## Finding a wanted bulk modulus among crystals of space group Pmm2

Which of 10 crystals of space group Pmm2 has a bulk modulus of 222.83 GPa, to within 4.00 GPa? We calculate the bulk modulus one candidate at a time with PET-MAD-S 1.6 in UPET 0.3.1. The mean nearest-neighbour distance of each candidate is known from previous calculations and is given in the table.

```
candidate    mean nearest-neighbour distance (Å)
Al3InSb2As2                               2.5567
Ti2TaNbSi4                                2.5868
BaCaCd2Si2                                2.8556
GaIn2AuP4                                 2.4173
Hg4SeS3                                   2.5824
CdHg3Te3S                                 2.7093
Zn3CdTeSe2S                               2.4451
BaNaLi4Si2                                2.7682
ZrHf2TiN4                                 2.2174
Ca2Li2SbAs                                2.7337
```

The choice is guided by a trend seen in earlier results for crystals of space group Pmm2: a larger mean nearest-neighbour distance mostly means a lower bulk modulus.

1. The search begins with Hg4SeS3. Its calculated bulk modulus is 51.74 GPa.
2. Since the value is too low, we move to ZrHf2TiN4, which has a smaller mean nearest-neighbour distance (2.2174 Å). The result is 220.09 GPa.

This is the crystal we were after, which ends the search after two runs.